The question was which of 15 crystals of four elements had an electronic permittivity of 5.4, within 0.2. We calculated the electronic permittivity one candidate at a time, with PBEsol in VASP.

We started from earlier results. The table gives the band gap for each candidate.

| candidate | band gap (eV) |
|---|---|
| Li4SiGeO6 (Cm) | 4.16 |
| Sr2ZrPdO6 (Fm-3m) | 1.37 |
| TiGe2SnO6 (P4mm) | 1.07 |
| Na3CaYSe4 (P-43m) | 2.46 |
| TiCd2SnO6 (R3) | 2.13 |
| BaCaTi2O6 (Fm-3m) | 1.78 |
| Cs2SnBr4Cl2 (I4/mmm) | 1.44 |
| AlGa2BN4 (Amm2) | 2.47 |
| ZrHf2SnO8 (P1) | 3.38 |
| BaCaC2O6 (R-3m) | 4.18 |
| Lu2TaNbO8 (P2) | 3.53 |
| MgPbTeSe (P3m1) | 0.92 |
| Cs2SrV4O12 (P4/mmm) | 2.58 |
| NbAg3Te3Se (R3m) | 0.95 |
| CsLiTa2O6 (P4/mmm) | 1.94 |

For crystals of four elements, earlier data linked band gap and electronic permittivity. A larger band gap mostly came with a lower electronic permittivity. That guided which candidate we tried.

A first calculation on BaCaC2O6 gave an electronic permittivity of 2.8. The result was below the target. We chose Na3CaYSe4, whose band gap was smaller at 2.46 eV. It gave 4.4. From the last two results, a straight line pointed to a band gap near 1.39 eV. We took Sr2ZrPdO6, whose band gap was 1.37 eV. It gave 6.3. The linear estimate gave a band gap of about 1.89 eV. CsLiTa2O6, at 1.94 eV, was the nearest candidate left. Its result was 5.9. The result was above the target. We chose TiCd2SnO6, whose band gap was larger at 2.13 eV. It gave 5.4. The crystal matched the target. We stopped here.